## Finding the biaxial strain in the (0001) plane that gives TiSnPb2O6 (R3m) a chosen maximum zone-centre phonon frequency without LO shift

Our target is a maximum zone-centre phonon frequency without LO shift of 771.1 cm⁻¹ for TiSnPb2O6 (R3m), with a tolerance of 3.0 cm⁻¹. The setting we vary is the biaxial strain in the (0001) plane, and each run uses PBE in VASP. Only the settings -2, -1, 0, +1 and +2 % can be used for runs.

We start at 0 % and obtain 739.4 cm⁻¹.

This is below the target, and one run does not show which way to go, so a second run is made at -2 %. It gives 771.7 cm⁻¹.

That is close enough to 771.1 cm⁻¹ to fall within the tolerance, and the search stops after two runs.